Minimum direct gap among crystals of two elements

Problem: which of 14 crystals of two elements has a minimum direct gap of 6.2 eV, to within 0.3 eV? We calculate the minimum direct gap with r2SCAN in the unnamed plane-wave code, one candidate at a time. From earlier calculations we have the following values of volume per atom for the candidates.

<table>
<tr><th>candidate</th><th>volume per atom (Å³)</th></tr>
<tr><td>YN (rock salt)</td><td>14.67</td></tr>
<tr><td>AlP (zinc blende)</td><td>20.56</td></tr>
<tr><td>SiO2 (P6_222)</td><td>13.64</td></tr>
<tr><td>ZnF2 (anatase)</td><td>12.78</td></tr>
<tr><td>Li2O (antifluorite)</td><td>7.97</td></tr>
<tr><td>NaI (CsCl type)</td><td>32.96</td></tr>
<tr><td>Ga2O3 (corundum)</td><td>9.64</td></tr>
<tr><td>La2O3 (P-3m1)</td><td>16.43</td></tr>
<tr><td>SiSe2 (Ibam)</td><td>30.56</td></tr>
<tr><td>ZnSe (zinc blende)</td><td>22.73</td></tr>
<tr><td>BeO (wurtzite)</td><td>6.85</td></tr>
<tr><td>PbTe (zinc blende)</td><td>48.32</td></tr>
<tr><td>LiCl (rock salt)</td><td>16.70</td></tr>
<tr><td>GaAs (zinc blende)</td><td>22.73</td></tr>
</table>

What we know from crystals of two elements is that a larger volume per atom tends to come with a smaller minimum direct gap. The choice of candidates follows from this.

The first calculation, for AlP, gives 3.9 eV. With the value too low, the next choice is Ga2O3, which has a smaller volume per atom of 9.64 Å³ and gives 3.8 eV. This is a step in the wrong direction: Ga2O3 moved away from the target even though the volume per atom suggested otherwise. We carry on. As the value falls short of the target, the next candidate is chosen with a smaller volume per atom. This is BeO (6.85 Å³), which yields 8.6 eV. Fitting a straight line to the last two results points to a volume per atom of about 8.24 Å³. The nearest candidate left is Li2O with 7.97 Å³, and we find 6.2 eV. We have found the crystal we were looking for, after four runs.